CdSe (wurtzite): lattice parameter c as a function of pressure

This entry seeks the pressure at which CdSe (wurtzite) has a lattice parameter c of 6.9511 Å. A deviation of 0.0090 Å is accepted. The runs use LDA in Quantum ESPRESSO 7.5. Each run must use one of the settings 0, 2, 4 and 6 GPa.

Starting at 6 GPa gives a value of 6.7740 Å. It is known that pressure usually shortens the lattice parameters. The value reached so far is too low. The next run therefore uses 4 GPa. Its result is 6.8243 Å. Drawing a straight line through the last two results gives about -1.0 GPa. The closest setting available is 0 GPa. It yields 6.9510 Å. This lies within the tolerance, and the search ends.